The aim here is to find the biaxial strain in the (001) plane at which NbInO4 (Cmmm) attains a mean nearest-neighbour distance of 2.008 Å, to within 0.001 Å. The answer comes from calculations with PBEsol, run in VASP. Calculations are available only at the following settings: -1, 0, +1 and +2 %.

Starting at 0 % gives a value of 2.001 Å. It is well established that stretching a crystal usually moves its atoms apart. As the current result was too low, the setting +2 % was the sensible next choice, and it returned 2.016 Å. A straight line through the previous two results meets the target at approximately +0.9 %. Running at the nearest available setting, +1 %, gives 2.009 Å. The value is acceptably close to 2.008 Å, and no further runs are required.